This search determined the biaxial strain in the (010) plane at which the in-plane stress of LuScTa2Se8 (Cm) equalled -1.7 GPa within 0.3 GPa, using PBE in VASP 6.6.1. Calculations could be carried out only at -3, -1.5, +1.5 and +3 %.

The first run, at -1.5 %, gave -1.2 GPa.

The result up to this point was too high. Because more stretching needs more tensile stress, the setting was changed to -3 %. This gave -2.5 GPa. No setting met the tolerance. The target of -1.7 GPa fell between the results for the neighbouring settings -3 % and -1.5 %, yet both missed it. -1.5 % came closest, at -1.2 GPa. Linear interpolation between the two placed the target at about -2.1 %.